For Si3Ge (P3m1), we search for the biaxial strain in the (0001) plane that gives a volume per atom of 19.7 Å³, with a tolerance of 0.1 Å³. The calculations use Tersoff in LAMMPS 22 Jul 2025. You can pick from -3, -1.5, 0, +1.5 and +3 %, and no other settings are possible for the runs.

Our starting point is 0 %, with a result of 20.6 Å³. The result so far is too high. Since stretching a crystal usually gives it more volume, the next run uses -1.5 %, which gives 20.2 Å³. A linear estimate from the last two runs points to about -3.4 %. We take -3 %, the closest available setting, and get 19.7 Å³. This value is close enough to the target, and we stop after three runs.